At which strain along [010] under uniaxial stress does the volume per atom of MgZnGeO4 (I2_12_12_1) come to 12.69 Å³, within 0.01 Å³? Calculations with MACE-MPA-0 in MACE answer this. The available settings are limited to -1.2, 0, +1.2 and +2.4 %, and no runs are possible between or beyond them.

We start at 0 %, which gives 12.63 Å³. The value so far is too low. Since stretching a crystal usually gives it more volume, the next run moves to +2.4 %, which gives 12.69 Å³. The value falls within the tolerance of the target, which completes the search in two runs.